The aim is to find, by calculation with vdW-DF in SIESTA, the biaxial strain in the (10-10) plane for which the Fermi velocity of CoCu (WC type) equals 3.296 ×10⁵ m/s within 0.006 ×10⁵ m/s. Before these calculations, all structures were relaxed with PBE. Calculations are available at -1.6, -0.8, 0, +0.8 and +1.6 % and at no other settings.

A first calculation is made at 0 % and returns 3.253 ×10⁵ m/s.

Too low as it stands, the result leaves open which direction to take, so a second calculation follows at +1.6 %. It yields 3.292 ×10⁵ m/s. With this result inside the tolerance, the search stops here, having taken two runs.